The task is to find the pressure at which the Fermi velocity of MgCoO2 (R-3m) reaches 1.25 ×10⁵ m/s, to within 0.01 ×10⁵ m/s. Calculations with vdW-DF2 in SIESTA are used to answer it. The crystal structures were relaxed beforehand with PBEsol. For this study, calculations are possible at 0, 2, 4, 6 and 8 GPa and at no other setting.

The first run, at 2 GPa, gives 1.22 ×10⁵ m/s. The result falls short of the target, but one run cannot show the trend. A second run at 0 GPa gives 1.19 ×10⁵ m/s.

A straight line through the last two runs reaches the target at about 4.0 GPa. The nearest available setting is 4 GPa, which gives 1.25 ×10⁵ m/s. The result is within tolerance of the target of 1.25 ×10⁵ m/s, and the search closes here.